Here we look for a crystal with a change in volume per atom of 3.3 %, within 0.2 %, among 11 indium-doped crystals. One candidate at a time is calculated with MACE-MPA-0 using MACE 0.3.16.

Here is the distance to the site's neighbours of every candidate, taken from earlier calculations:

```
candidate   crystal structure                      defect  mean distance to neighbours (Å)
HgTe                   P3_121  In-doped, cell of 24 atoms                             2.85
Pb6Te2SeS3               P2/m  In-doped, cell of 24 atoms                             3.19
Cu2ZnSnS4               I-42m  In-doped, cell of 32 atoms                             2.52
PtSn                NiAs type  In-doped, cell of 32 atoms                             2.81
ZrO2                   P2_1/c  In-doped, cell of 48 atoms                             2.27
SiGe6C                   P3m1  In-doped, cell of 32 atoms                             2.57
TaNbWSi6                   P2  In-doped, cell of 36 atoms                             2.88
Au5Sn                     R32  In-doped, cell of 24 atoms                             2.98
Si4Ge3Sn                 P3m1  In-doped, cell of 32 atoms                             2.56
Ni2SiO4                spinel  In-doped, cell of 28 atoms                             2.16
ZnCdSiO4           I2_12_12_1  In-doped, cell of 28 atoms                             2.06
```

Here a trend helps: among indium-doped crystals, a larger distance to the site's neighbours mostly goes with a smaller change in volume per atom, according to earlier results. This guides which candidate to try next.

First on the list is In-doped ZrO2, which gives a change in volume per atom of 0.9 %.

Because the result is too low, we choose In-doped ZnCdSiO4, whose distance to the site's neighbours of 2.06 Å is smaller. Its result is 4.4 %.

Using a straight line through the two latest results, the estimate is a distance to the site's neighbours of about 2.13 Å. Of the candidates left, In-doped Ni2SiO4 (2.16 Å) is closest, and its result is 3.3 %.

That value is close enough to the target of 3.3 %, and this crystal is the one the search was after. It took three runs.